A target elastic constant C44 sought across crystals of four elements

The aim is to identify, among 11 crystals of four elements, a crystal whose elastic constant C44 is 63.25 GPa to within 2.00 GPa. Candidates are calculated one after another with SevenNet-0 using SevenNet 0.13.0. Values of mean nearest-neighbour distance from earlier calculations are available for all candidates and are shown here.

| candidate | structure | mean nearest-neighbour distance (Å) |
|---|---|---|
| Sr2TiCrO6 | P4/mmm | 2.107 |
| In2Co2NiAu | P3m1 | 2.600 |
| MnZnCrAl9 | P-6m2 | 2.599 |
| Zn6Hg2SeS7 | P3m1 | 2.389 |
| RbKSn2O3 | R-3m | 2.363 |
| BaSrRu2O6 | Fm-3m | 2.179 |
| Cs2HgPbBr6 | P4/mmm | 3.093 |
| Sr2HfTaO6 | P4/mmm | 2.213 |
| GaIn4Sb3As2 | I-4m2 | 2.734 |
| BaIn2AuGe | I4mm | 2.911 |
| SrCaV2O6 | P4/mmm | 2.084 |

The choice of candidate is guided by earlier results for crystals of four elements: where the mean nearest-neighbour distance is larger, the elastic constant C44 is mostly lower. The first calculation, for Cs2HgPbBr6, yields 4.84 GPa. This result is too low. A crystal with a smaller mean nearest-neighbour distance is therefore next. This is RbKSn2O3, with a mean nearest-neighbour distance of 2.363 Å. It gives 5.35 GPa. Since the result is below target, Sr2TiCrO6 is chosen for its smaller mean nearest-neighbour distance of 2.107 Å. It gives 79.16 GPa. A straight line through the last two results puts the target at a mean nearest-neighbour distance of about 2.162 Å. Of the remaining candidates, BaSrRu2O6 comes nearest (2.179 Å) and gives 63.36 GPa. After four runs, BaSrRu2O6 is found to meet the target, with 63.36 GPa.